This search went through 16 crystals that contain titanium to find one with a quasiparticle mass enhancement of 2.44, within 0.04, with the quasiparticle mass enhancement obtained for each candidate in turn from PBEsol+DMFT calculations in w2dynamics 1.1.5 on the bands of Quantum ESPRESSO 7.5. The geometries came from an earlier relaxation with PBEsol. The calculations assume a paramagnet at 600 K.

Before the search began, we collected the maximum lasting d-shell moment of each candidate from earlier calculations, as shown in the table.

```
candidate              max. lasting moment of a d shell (μB)
Ti3Sn (Pm-3n)                                          0.339
TiAl10W (P312)                                         0.407
TiSi2 (Fddd)                                           0.070
TiIn3C3 (P6_3/mmc)                                     0.277
Ti3NiS6 (R-3)                                          0.252
ZrTi (WC type)                                         0.127
Ti8Cr (I4/mmm)                                         0.344
TiCu (Pmma)                                            0.303
TiPt (P2_1/m)                                          0.181
Ti2MnAl2FePt2 (P-4m2)                                  1.009
TiNb2Co4Ag (R-3m)                                      0.542
TiGa12 (Im-3)                                          0.224
Ti2SiGe (Pmc2_1)                                       0.061
TiVO4 (I4_1md)                                         0.753
HfTi3CN3 (Pm-3m)                                       0.082
TiTaNbN3 (Amm2)                                        0.134
```

For crystals that contain titanium, earlier results had shown that the maximum lasting d-shell moment and the quasiparticle mass enhancement mostly rose together, with a larger maximum lasting d-shell moment giving a larger quasiparticle mass enhancement. We relied on this when choosing.

First, TiIn3C3 was calculated, giving a quasiparticle mass enhancement of 1.18. The result was below the target, and we moved to a larger maximum lasting d-shell moment with Ti2MnAl2FePt2 (1.009 μB), which gave 2.45. This crystal met the requirement, and no further candidates were checked.